## Locating a desired maximum gap near the Fermi level among tin-doped crystals

I searched 13 tin-doped crystals for a maximum gap near the Fermi level of 1.015 eV within 0.100 eV. The maximum gap near the Fermi level of each candidate was computed individually with r2SCAN+rVV10 in the unnamed code.

The table below lists the distance to the site's neighbours of each candidate, taken from earlier calculations.

```json
[
  {"candidate": "Li4Zn4AsP3", "crystal structure": "P-43m", "defect": "Sn-doped, cell of 48 atoms", "mean distance to neighbours (Å)": 2.597},
  {"candidate": "HgSe", "crystal structure": "P3_221", "defect": "Sn-doped, cell of 24 atoms", "mean distance to neighbours (Å)": 2.869},
  {"candidate": "Al4TeSeS2", "crystal structure": "P3m1", "defect": "Sn-doped, cell of 32 atoms", "mean distance to neighbours (Å)": 2.748},
  {"candidate": "ScNbO4", "crystal structure": "P2/c", "defect": "Sn-doped, cell of 48 atoms", "mean distance to neighbours (Å)": 2.056},
  {"candidate": "ScTaPb2O6", "crystal structure": "Pmm2", "defect": "Sn-doped, cell of 40 atoms", "mean distance to neighbours (Å)": 2.539},
  {"candidate": "AlBO3", "crystal structure": "R-3c", "defect": "Sn-doped, cell of 40 atoms", "mean distance to neighbours (Å)": 2.180},
  {"candidate": "BaBiO3", "crystal structure": "R-3", "defect": "Sn-doped, cell of 30 atoms", "mean distance to neighbours (Å)": 2.075},
  {"candidate": "Si3N4", "crystal structure": "P31c", "defect": "Sn-doped, cell of 28 atoms", "mean distance to neighbours (Å)": 1.975},
  {"candidate": "NbGaO4", "crystal structure": "C2/m", "defect": "Sn-doped, cell of 36 atoms", "mean distance to neighbours (Å)": 2.047},
  {"candidate": "In2O3", "crystal structure": "R-3c", "defect": "Sn-doped, cell of 40 atoms", "mean distance to neighbours (Å)": 2.105},
  {"candidate": "ZnTe", "crystal structure": "zinc blende", "defect": "Sn-doped, cell of 32 atoms", "mean distance to neighbours (Å)": 3.012},
  {"candidate": "ZnS", "crystal structure": "P6_3mc", "defect": "Sn-doped, cell of 32 atoms", "mean distance to neighbours (Å)": 2.682},
  {"candidate": "ZnCu2SiTe4", "crystal structure": "I-42m", "defect": "Sn-doped, cell of 32 atoms", "mean distance to neighbours (Å)": 2.766}
]
```

For tin-doped crystals, earlier results indicate that the maximum gap near the Fermi level is mostly smaller where the distance to the site's neighbours is larger. I chose the candidates accordingly.

A first calculation for Sn-doped Si3N4 gave 4.340 eV. To bring the value down, I chose Sn-doped ZnCu2SiTe4, whose distance to the site's neighbours is larger at 2.766 Å. Its result was 0.287 eV. I estimated the required distance to the site's neighbours at about 2.624 Å with a straight line through the last two points. Sn-doped Li4Zn4AsP3, at 2.597 Å, was the closest match left and gave 0.986 eV. That places the crystal within the tolerance, and the search among the candidates ended there.